Which biaxial strain in the (10-10) plane gives AlAs (wurtzite) a volume per atom of 24.1 Å³, within 0.1 Å³? This is found by calculation, with r2SCAN in GPAW. The available settings are 0, +1.2, +2.4 and +3.6 %, and no others.

At 0 %, the first calculation gives 23.0 Å³. +2.4 % is tried next because the value so far is too low and stretching a crystal usually gives it more volume. The result is 23.7 Å³.

A straight line through the last two runs reaches the target at about +3.8 %. The nearest available setting, +3.6 %, gives 24.1 Å³. This is close enough, and the search ends.

Summary of every run, earliest first.

```
strain (%)  volume per atom (Å³)
0                           23.0
2.4                         23.7
3.6                         24.1
```